We look for the pressure at which ScAgO3 (P6_3cm) has a lattice parameter a of 6.1634 Å, within 0.0060 Å. The runs use PBE in GPAW 26.7.0. The available settings are 0, 2, 4 and 8 GPa. No other settings can be run.

The first run, at 0 GPa, gives 6.1964 Å.
Because pressure usually shortens the lattice parameters, a result that is too high calls for a move toward 4 GPa. That run gives 6.1339 Å.
From the last two runs, a straight line hits the target at roughly 2.1 GPa. At 2 GPa, the closest setting, the result is 6.1641 Å.
This lies within the tolerance of the target. The search took three runs.

Here are all the runs, in the order they were carried out.

```json
[
  {"pressure (GPa)": 0, "a (Å)": 6.1964},
  {"pressure (GPa)": 4, "a (Å)": 6.1339},
  {"pressure (GPa)": 2, "a (Å)": 6.1641}
]
```